This entry tracks the search for the biaxial strain in the (0001) plane that brings the band gap of GaCuO2 (R-3m) to 0.934 eV, within 0.006 eV, using PBEsol calculations in FLEUR. Runs exist for -1, 0, +1 and +2 % and for no other settings.

At 0 %, the first result is 0.916 eV. That is too low, and one run doesn't show which way to go, so a second run follows at −1 %. It gives 0.945 eV. Between the neighbouring settings −1 % and 0 % the result passes the target of 0.934 eV, but both miss it by more than the tolerance. So no setting fits. The closest one is −1 %, with 0.945 eV, and a straight line between the two results crosses the target at about −0.6 %.